Identification of a crystal with a specified maximum zone-centre phonon frequency without LO shift among crystals with the half-Heusler structure

This search concerns 12 crystals with the half-Heusler structure, of which one with a maximum zone-centre phonon frequency without LO shift within 9 cm⁻¹ of 359 cm⁻¹ is to be found. Each candidate is evaluated separately in CP2K with PBE. The mean atomic mass is known for all candidates, as shown in the table.

```
candidate	mean atomic mass (u)
MnNiSb	78
VFeSb	76
ZrCoBi	120
NbPtSi	105
SrCuSb	91
NiPtSi	94
ZrSO	46
GaCuSi	54
KAgO	54
MnGaPt	107
AgAuO	107
GaAuSi	98
```

Among crystals with the half-Heusler structure, a higher mean atomic mass has mostly been found together with a lower maximum zone-centre phonon frequency without LO shift in earlier results, and the search is guided accordingly. The search begins with KAgO, giving 227 cm⁻¹. To bring the value up, the next pick had a lower mean atomic mass. It was ZrSO, whose mean atomic mass was 46 u, and the result was 359 cm⁻¹. The target of 359 cm⁻¹ is thereby met within the tolerance, and this crystal is identified as the one sought.